## Screening sodium-doped crystals for a target change in volume per atom

The 16 sodium-doped crystals are searched for a change in volume per atom of 0.963 %, within 0.100 %, by calculating one candidate at a time with r2SCAN+rVV10 in the unnamed plane-wave code. Values of distance to the site's neighbours for the candidates, taken from earlier calculations:

| candidate | crystal structure | defect | mean distance to neighbours (Å) |
|---|---|---|---|
| Ba4Zr3O10 | I4/mmm | Na-doped, cell of 34 atoms | 2.9078 |
| InP | wurtzite | Na-doped, cell of 36 atoms | 2.6879 |
| PbTe | rock salt | Na-doped, cell of 32 atoms | 3.2283 |
| Hf2Ti5NbSi8 | Pmm2 | Na-doped, cell of 32 atoms | 2.9461 |
| SrCl2 | fluorite | Na-doped, cell of 48 atoms | 3.0116 |
| SnPb5Te4S2 | Pm | Na-doped, cell of 24 atoms | 3.1079 |
| PtSe2 | CdI2 type | Na-doped, cell of 54 atoms | 2.7525 |
| BiFeO3 | R3c | Na-doped, cell of 40 atoms | 2.2095 |
| GeSb2Te4 | R3m | Na-doped, cell of 49 atoms | 3.0763 |
| ZrO2 | P2_1/c | Na-doped, cell of 24 atoms | 2.3164 |
| ZrS2 | CdI2 type | Na-doped, cell of 27 atoms | 2.7339 |
| SiGe | zinc blende | Na-doped, cell of 54 atoms | 2.7595 |
| LiO | P6_3/mmc | Na-doped, cell of 72 atoms | 2.2234 |
| MoS2 | P6_3/mmc | Na-doped, cell of 54 atoms | 2.5782 |
| InSe | P6_3/mmc | Na-doped, cell of 32 atoms | 3.0614 |
| K2PdCl4 | P4/mmm | Na-doped, cell of 28 atoms | 3.0578 |

In earlier results for sodium-doped crystals, the change in volume per atom is mostly smaller where the distance to the site's neighbours is larger. Candidates are chosen accordingly.

1. For Na-doped K2PdCl4, the first candidate, the change in volume per atom is -2.122 %.
2. Since the value is too low, the search moves to a smaller distance to the site's neighbours: Na-doped LiO (2.2234 Å), giving 1.654 %.
3. By a straight line through the last two results, the target lies at a distance to the site's neighbours of about 2.3761 Å. Na-doped ZrO2 (2.3164 Å) is nearest and yields 1.951 %.
4. The result for Na-doped ZrO2 moved away from the target, against the rule of thumb, so distance to the site's neighbours is not all that counts. The search goes on. Since the value is too high, the search moves to a larger distance to the site's neighbours: Na-doped MoS2 (2.5782 Å), giving 0.947 %.

With the result inside the tolerance of the target, this crystal is the one sought. The search took four runs.